A search among crystals that contain indium for a specified maximum zone-centre phonon frequency without LO shift

The aim is to find, among 10 crystals that contain indium, a crystal whose maximum zone-centre phonon frequency without LO shift is 316 cm⁻¹ to within 10 cm⁻¹. Candidates are calculated one after another using PET-OMat-S in UPET.

Known values of mean atomic mass for the candidates are listed in the following table.

| candidate | mean atomic mass (u) |
|---|---|
| AlIn4Sb2As3 (Cm) | 95.5 |
| Mg3InC (Pm-3m) | 39.9 |
| Al3GaIn2P6 (P3m1) | 47.2 |
| AlGa2In3Sb6 (C2) | 103.5 |
| In2B2AsN3 (Pmm2) | 46.0 |
| Zr2InCoNi (Cmmm) | 83.0 |
| In3CuSn (Cm) | 105.3 |
| InNi3Bi (P-6m2) | 100.0 |
| In5C3N (P6_3mc) | 69.3 |
| Y2Sc2InN5 (C2/m) | 45.3 |

Among crystals that contain indium, a higher mean atomic mass has in earlier results mostly gone together with a lower maximum zone-centre phonon frequency without LO shift. The search makes use of this tendency. The first result, for AlGa2In3Sb6, is 277 cm⁻¹. The result is too low, so a crystal with a lower mean atomic mass is taken next: InNi3Bi, with a mean atomic mass of 100.0 u. It gives 238 cm⁻¹. Against expectation, InNi3Bi gives a value further from the target. Mean atomic mass evidently does not decide the outcome alone, and the search proceeds. Since the value falls short of the target, the next candidate has a lower mean atomic mass. This is AlIn4Sb2As3 (95.5 u), which yields 316 cm⁻¹. With this result inside the tolerance, the crystal is identified and the search stops.